Search of crystals of three elements for a given density of states near the Fermi level

Among 13 crystals of three elements, one with a density of states near the Fermi level of 0.39 states/eV per atom, within 0.02 states/eV per atom, is sought. Candidates are calculated one at a time with r2SCAN in VASP 6.6.1. All calculations use structures relaxed earlier with rev-vdW-DF2.

Each candidate's mean atomic mass is known beforehand and listed below.

```
candidate        mean atomic mass (u)
TiMoTe4 (P-6m2)                 109.0
Ga2PN (P-3m1)                    46.1
TiMoCl4 (P2/m)                   47.6
CrPSe3 (C2/m)                    64.0
Pt2TeSe3 (P3m1)                 125.8
InAuO2 (P4mm)                    85.9
Si3GeC6 (R3m)                    22.9
SiPbSe3 (R3m)                    94.4
NbWTe4 (P-6m2)                  131.2
NbFeTe4 (P2/m)                  109.9
TaReTe4 (P-6m2)                 146.3
PdMoTe4 (P-3m1)                 118.8
RuBiO3 (P4mm)                    71.6
```

For crystals of three elements, earlier results link a higher mean atomic mass mostly to a higher density of states near the Fermi level. The search uses this to choose candidates.

Starting with Si3GeC6 gives 0.16 states/eV per atom. The result is too low, so RuBiO3 follows, with a higher mean atomic mass of 71.6 u. It yields 0.46 states/eV per atom. By a straight line through the last two results, the target lies at a mean atomic mass of about 60.2 u. CrPSe3 (64.0 u) is nearest and yields 0.39 states/eV per atom. With the result inside the tolerance of the target, this crystal is the one sought. The search took three runs.